### Finding the right strain along [1-100] under uniaxial stress for a chosen density in Sn3N4 (P31c)

For Sn3N4 (P31c), the aim is a density of 5.809 g/cm³, within 0.005 g/cm³. The question is what strain along [1-100] under uniaxial stress gets there, and PBEsol calculations in the unnamed code answer it. The search is confined to -2.4, -1.2, 0, +1.2 and +2.4 %, as these are the only settings at which runs can be made.

The search opens at 0 %, with a result of 5.785 g/cm³. The result so far is too low, and physics points the way: stretching a crystal usually lowers its density. Moving accordingly to -2.4 % gives 5.836 g/cm³. The last two points, joined by a straight line, suggest about -1.1 %. Taking the nearest setting, -1.2 %, the result is 5.809 g/cm³. With that, the target of 5.809 g/cm³ is met within the tolerance after three runs.